Using PBE in GPAW 26.7.0, we look for the biaxial strain in its plane at which the mean nearest-neighbour distance of ZnIn2S4 (single layer) equals 2.4635 Å to within 0.0030 Å. Keep in mind that calculations are available only at -2.4, -1.2, 0, +1.2 and +2.4 %, so the answer has to be one of these settings.

The calculation at 0 % comes out at 2.4364 Å. So far the result is too low. Recall that stretching a crystal usually moves its atoms apart. Following that, we try +2.4 % next and obtain 2.4646 Å. The result lies within the tolerance, and we are done.